The aim of this part of the work was to locate the biaxial strain in the (111) plane for which the volume per atom of BN (zinc blende) equals 5.60 Å³ within a tolerance of 0.02 Å³. The calculations were carried out with LDA in SIESTA 5.4.2. Since runs are possible only at -2, -1, 0, +1 and +2 %, the answer is restricted to these values.

The search started from +2 %, which gives a value of 6.03 Å³.

It is known that stretching a crystal usually gives it more volume. As the current result was too high, this pointed to 0 % as the next setting, and the run there gave 5.81 Å³.

The straight line defined by the last two results crosses the target at approximately −1.9 %, so the next run was made at −2 %, the nearest available setting. It yields 5.60 Å³.

This value lies within the tolerance, so the search was complete after three runs.